Goal: a band gap of 5.5 eV (within 0.2 eV) for SnO2 (rutile), reached by changing the share of Sn replaced by Si. Calculations were done with HSE06@PBE in GPAW. Structure relaxation had been done in advance, with PBEsol. Calculations could be set up at 0, 25, 50, 75 and 100 % and at no other settings.

At 50 %, the first calculation gave 4.3 eV. The value was below the target. Since the direction was not yet known, we tried 100 % next and got 7.5 eV. A straight line through the last two runs reached the target at about 69 %. The nearest available setting was 75 %, which gave 5.6 eV. With that, the target was met and the search was closed.